A crystal with a density of states near the Fermi level of 0.60 states/eV per atom, within a tolerance of 0.04 states/eV per atom, is sought among 12 crystals that contain niobium. Calculations are performed one crystal at a time, with PBEsol in VASP 6.6.1.

The table below lists the mean nearest-neighbour distance of the candidates, as determined in earlier calculations.

| candidate | structure | mean nearest-neighbour distance (Å) |
|---|---|---|
| Ta2NbSiC2 | I4mm | 2.2477 |
| HfNbO4 | P4/mmm | 2.1525 |
| Nb4WSi5 | R-3m | 2.5246 |
| Li2TaNbS6 | R-3 | 2.4296 |
| NbAg | R-3m | 2.8105 |
| TaNbRu6 | P4/mmm | 2.7217 |
| NbGa3 | I4/mmm | 2.6675 |
| NbGaC2 | P-3m1 | 2.0447 |
| HfNb2C3 | P-3m1 | 2.2400 |
| Nb6AlP | Pm-3 | 2.5813 |
| Ta3Nb3Si2 | R32 | 2.6078 |
| Ti2Nb2CN3 | Cmmm | 2.1367 |

In earlier results for crystals that contain niobium, the mean nearest-neighbour distance and the density of states near the Fermi level mostly rise together: a larger mean nearest-neighbour distance goes with a higher density of states near the Fermi level. This trend is used in selecting the next candidate.

Ta2NbSiC2 was calculated first and yielded 0.29 states/eV per atom. To bring the value up, the next pick had a larger mean nearest-neighbour distance. It was Li2TaNbS6, whose mean nearest-neighbour distance was 2.4296 Å, and the result was 0.06 states/eV per atom. The value obtained for Li2TaNbS6 runs counter to the rule of thumb, indicating that the mean nearest-neighbour distance is not all that matters. The search is therefore continued. As the last result is too low, TaNbRu6, with a larger mean nearest-neighbour distance (2.7217 Å), was calculated next and gave 1.13 states/eV per atom. Joining the last two results by a straight line, the target corresponds to a mean nearest-neighbour distance of approximately 2.5770 Å. The calculation for Nb6AlP, the nearest remaining candidate at 2.5813 Å, gave 1.10 states/eV per atom. As the last result is too high, Nb4WSi5, with a smaller mean nearest-neighbour distance (2.5246 Å), was calculated next and gave 0.63 states/eV per atom. This is within the tolerance of the target, so this crystal is the one sought, and the search was ended after five runs.